To find the biaxial strain in the (001) plane for which the mean nearest-neighbour distance of CdTe (zinc blende) is 2.8063 Å (within 0.0010 Å), I ran a series of PET-OMAD-S calculations in UPET. Only -2.4, -1.2, 0 and +1.2 % can be used as settings.

Starting at 0 %, I obtain 2.8129 Å. I found the value to be too high. As stretching a crystal usually moves its atoms apart, the next setting to try was −1.2 %, and it gave 2.8056 Å. The value is within the tolerance, so the search was complete after two runs. By interpolation between the runs, the value of exactly 2.8063 Å corresponds to roughly −1.08 %.